The question is which shear strain between [001] and [100] brings the band gap of MgH2 (rutile) to 3.45 eV, within 0.01 eV. Each run uses PBEsol in GPAW. The search is limited to runs at 0, +2.25, +4.5 and +6.75 %.

A first calculation at 0 % yields 3.48 eV. The first run used the extreme setting and gave a value that is too high, so only settings on one side remain. The next is +4.5 %, which gives 3.38 eV. The last two runs, joined by a straight line, point to about +1.3 %. +2.25 % is the closest available and gives 3.45 eV. This is within tolerance of the target, 3.45 eV, and the search ends after three runs.

The runs above, in sequence:

| strain (%) | band gap (eV) |
|---|---|
| 0 | 3.48 |
| 4.5 | 3.38 |
| 2.25 | 3.45 |